**Reaching a wanted lattice parameter c in ZrMn2 (P6_3/mmc) by adjusting the share of Zr replaced by Hf**

Using PET-OMat-S in UPET, we search for the share of Zr replaced by Hf at which the lattice parameter c of ZrMn2 (P6_3/mmc) equals 8.152 Å to within 0.003 Å. The calculations, however, can be carried out only at 0, 25, 75 and 100 %, so any answer has to come from among these settings.

At 75 %, the first calculation gives a value of 8.124 Å. The value is below the target, but from one run alone we cannot tell in which direction to go. A second run at 100 % gives 8.106 Å. If we draw a straight line through the last two results, it meets the target at roughly 36 %. We therefore run at 25 %, the closest setting available, and obtain 8.153 Å. This meets the target of 8.152 Å within the tolerance, which brings the search to an end.